Calculations with LAK in VASP 6.6.1 are carried out on 15 crystals that contain platinum, one at a time, to find one with a mean nearest-neighbour distance of 2.57 Å, within 0.02 Å.

The known values of mean atomic mass for the candidates are given below.

```
candidate           mean atomic mass (u)
Al8Pt3Ru5 (Pm-3m)                   81.7
Pt2SeS (P4/mmm)                    125.3
PtSb (rock salt)                   158.4
CoPtO2 (R-3m)                       71.5
PtSb (zinc blende)                 158.4
PtRu3 (Cu3Au type)                 124.6
PtRu (WC type)                     148.1
Ni3PtSi8 (Pm-3m)                    49.7
PtSn (NiAs type)                   156.9
TiPtSi2 (Pmmm)                      74.8
Al8Pt5Ru3 (Pm-3m)                   93.4
PtSn2 (fluorite)                   144.2
TiPtGe2 (Pmn2_1)                    97.1
Rb2PtSi2 (P-3m1)                    84.4
SrPtSn3 (I4mm)                     127.8
```

Among crystals that contain platinum, a higher mean atomic mass has mostly been found together with a larger mean nearest-neighbour distance in earlier results, and the search is directed accordingly. The first candidate is Ni3PtSi8, whose mean nearest-neighbour distance comes out as 2.37 Å. Being below the target, this result points to a crystal with a higher mean atomic mass. Al8Pt3Ru5, whose mean atomic mass is 81.7 u, gives 2.58 Å. This crystal is therefore the one sought, and the search ends after two runs.